# Screening crystals that contain phosphorus by minimum optical phonon frequency

We look for a crystal among 10 crystals that contain phosphorus with a minimum optical phonon frequency of 117 cm⁻¹. A result within 6 cm⁻¹ counts. Each candidate is calculated on its own with LDA in VASP.

The following table gives the mean nearest-neighbour distance of every candidate, taken from earlier calculations.

```
candidate          mean nearest-neighbour distance (Å)
B3SbAsP (Imm2)                                  2.0521
Ga2AsP (Pmn2_1)                                 2.3565
CsBa2PBr2 (P-6m2)                               3.2836
GaAlP2 (P-4m2)                                  2.3458
Ga4P3N (Amm2)                                   2.1459
Ga4AsP3 (Amm2)                                  2.3466
Al2Ga3As2P3 (R3m)                               2.3655
CaFe2AsP (I4mm)                                 2.3526
Os2P2NCl (Pc)                                   2.0907
RuP2 (Pnnm)                                     2.2649
```

I used a trend from earlier results for crystals that contain phosphorus. In these, a larger mean nearest-neighbour distance mostly comes with a lower minimum optical phonon frequency.

1. We start with RuP2. The result is 193 cm⁻¹.
2. This is too high. So we pick a crystal with a larger mean nearest-neighbour distance: Al2Ga3As2P3, with 2.3655 Å. It gives 53 cm⁻¹.
3. A linear estimate from the last two results gives a mean nearest-neighbour distance of about 2.3195 Å. GaAlP2 is the closest of the remaining candidates, with 2.3458 Å. It gives 119 cm⁻¹.

This is within the tolerance. So this crystal is the one, found after three runs.